For Zn7HgS8 (Pm), we looked for the share of S replaced by Se at which the mean nearest-neighbour distance was 2.3573 Å, give or take 0.0030 Å. We ran Stillinger-Weber in LAMMPS 22 Jul 2025 at one setting after another. We restricted ourselves to 0, 12.5, 50, 87.5 and 100 %, because no calculations could be carried out at any other setting.

We began with a run at 0 %, which gave 2.3502 Å. We had started at one end of the range, and the result there was already too low. Because no setting lay further out on that side, the search could only continue in the other direction. The next run used 12.5 % and returned 2.3628 Å. The results for 0 % and 12.5 % lay on either side of the target of 2.3573 Å, but each was outside the tolerance. Because 0 % and 12.5 % were adjacent settings, the search stopped here. The nearest result came from 12.5 %, at 2.3628 Å. Interpolating linearly, we found that the target would be met at about 7 %.